## Selecting among films that contain tellurium by ionisation energy

Which of 11 films that contain tellurium has an ionisation energy of 5.5 eV, within 0.1 eV? To answer this, the ionisation energy is calculated for one candidate at a time with PBEsol in GPAW.

Values of the band gap for all candidates, obtained in earlier calculations, are collected in the table below.

```
candidate          crystal structure                    film  band gap (eV)
Cd2TeSe(11-20)                   R3m                   6.7 Å           1.43
NaInTeSe(100)                   C2/m                   8.0 Å           1.81
Zn5Te4Se(100)                    I-4                  14.2 Å           1.21
Sn2PbTe2Se(11-20)               P3m1                   4.4 Å           0.97
Pb2TeS(110)                   P4/mmm                  12.6 Å           0.47
BaSrTe2(110)                       –  9 Å, Ba at the surface           1.48
ZnBeTeS(010)                      Cm                   5.8 Å           1.58
Zn3Te2O(10-10)                     –  11 Å, O at the surface           0.63
MgCdTe2(11-20)                  P3m1                   9.1 Å           2.06
GaAgTeSe(11-20)                 P3m1                   9.6 Å           0.79
NaSbTeSe(11-20)                  R3m                   8.4 Å           0.99
```

Earlier results for films that contain tellurium show that those with a larger band gap mostly have a higher ionisation energy. This trend, which holds for films that contain tellurium, guides the choice of candidates. The search starts with ZnBeTeS(010), which gives 5.7 eV. Since the result exceeds the target, Cd2TeSe(11-20) is chosen next for its smaller band gap of 1.43 eV. Its value is 5.4 eV. The crystal sought has therefore been found, after two runs.